This search goes through 11 crystals that contain gadolinium to find a formation energy of −2.90 eV/atom, within 0.10 eV/atom. One candidate is calculated at a time, using PBE in the unnamed code.

The table below gives the mean nearest-neighbour distance of every candidate, taken from earlier calculations.

```
candidate    structure  mean nearest-neighbour distance (Å)
GdYV2O8          I-4m2                                1.824
GdSc4In3O12       P3m1                                2.164
GdMgHgPt         F-43m                                3.031
GdGeSn           I-4m2                                2.832
Gd2AlGaO6          R-3                                1.996
NaGdInHg        P4/nmm                                3.217
GdZnHgPt         F-43m                                2.986
GdCuAs2         P4/nmm                                2.695
CeGd3O4           Amm2                                2.335
NdGdV2O6        P4/mmm                                2.078
GdYP2             R-3m                                2.847
```

The search relies on a trend seen in earlier results for crystals that contain gadolinium. Those with a larger mean nearest-neighbour distance mostly have a higher formation energy. First comes GdCuAs2, with a formation energy of −0.84 eV/atom. The value lies above the target, so the next candidate needs a smaller mean nearest-neighbour distance. GdYV2O8, with 1.824 Å, gives −3.03 eV/atom. Joining the last two results by a straight line suggests a mean nearest-neighbour distance of about 1.876 Å. Gd2AlGaO6, at 1.996 Å, is the nearest remaining candidate and gives −2.91 eV/atom. That matches the target of −2.90 eV/atom, so this is the crystal sought. The search stops here.